**SiO2 (I-42d): finding the pressure that gives a chosen elastic constant C13**

We seek the pressure at which the elastic constant C13 of SiO2 (I-42d) comes to 34.1 GPa, within 2.0 GPa. Each run is a calculation with PBEsol in Quantum ESPRESSO 7.5. The settings open to calculation are 0, 2, 4 and 8 GPa.

The search starts at 0 GPa, where the value is 14.1 GPa.

The opening run sat at one end of the range of settings. Its value is too low. This leaves only the settings on one side. The search continues with 2 GPa, which yields 23.0 GPa.

A linear estimate from the last two runs puts the target near 4.5 GPa. We run at 4 GPa, the closest available setting, and obtain 33.3 GPa.

This lies within the tolerance. The search ends here.